# Adjusting the biaxial strain in the (0001) plane to obtain a target minimum direct gap for W2TeSe3 (P3m1)

To locate the biaxial strain in the (0001) plane giving a minimum direct gap of 0.675 eV (within 0.030 eV) for W2TeSe3 (P3m1), a series of HLE16 calculations was run in VASP. The geometries used here were taken from earlier relaxations with r2SCAN+rVV10. The grid of settings comprised -3, -1.5, 0, +1.5 and +3 % only.

Starting at 0 %, we obtained 0.818 eV. Since the value was above the target and one run gave no indication of direction, a second calculation was performed at +1.5 %, yielding 0.662 eV. The value was within the tolerance, and the search was complete after two runs. An interpolation of the results indicated that exactly 0.675 eV would be obtained at roughly +1.37 %.